I searched 12 crystals that contain cadmium for a net spin moment per atom of 0.631 μB, allowing 0.030 μB either way, calculating one candidate at a time with LDA in VASP.

The table below lists the mean nearest-neighbour distance of each candidate, taken from earlier calculations.

<table>
<tr><th>candidate</th><th>structure</th><th>mean nearest-neighbour distance (Å)</th></tr>
<tr><td>Tm4CdHgS8</td><td>F-43m</td><td>2.5509</td></tr>
<tr><td>Mn3Cd2Fe3</td><td>P-6m2</td><td>2.3768</td></tr>
<tr><td>Mg2Zn4CdCuO8</td><td>Pm</td><td>1.9532</td></tr>
<tr><td>CdNi2O4</td><td>spinel</td><td>1.9554</td></tr>
<tr><td>LiCdCo4Au2</td><td>Pmmm</td><td>2.5075</td></tr>
<tr><td>CdCu2O4</td><td>spinel</td><td>1.9922</td></tr>
<tr><td>MnCd2NiO4</td><td>P3m1</td><td>1.9826</td></tr>
<tr><td>MnCdTeSe</td><td>R-3m</td><td>2.6543</td></tr>
<tr><td>MnCdO2</td><td>P3m1</td><td>2.0128</td></tr>
<tr><td>CdCo</td><td>P6/mmm</td><td>2.5537</td></tr>
<tr><td>MgCdNi4O8</td><td>F-43m</td><td>1.9371</td></tr>
<tr><td>MnCd4S5</td><td>R3m</td><td>2.4526</td></tr>
</table>

For crystals that contain cadmium, the earlier data suggest a pattern: the mean nearest-neighbour distance and the net spin moment per atom mostly rise together. So when I needed a larger net spin moment per atom, I looked at candidates with a larger mean nearest-neighbour distance.

First I calculated MnCd4S5 and got 0.500 μB.

That is too low, so I moved to a crystal with a larger mean nearest-neighbour distance: Tm4CdHgS8, at 2.5509 Å. It gave 0.534 μB.

Too low. I picked MnCdTeSe next, with a larger mean nearest-neighbour distance of 2.6543 Å, and obtained 0.806 μB.

From a linear estimate through the last two results, the target lies near a mean nearest-neighbour distance of 2.5878 Å. The closest remaining candidate is CdCo, at 2.5537 Å. It gave 0.612 μB.

Since this result is within the tolerance, I stopped here. This is the crystal the search was for.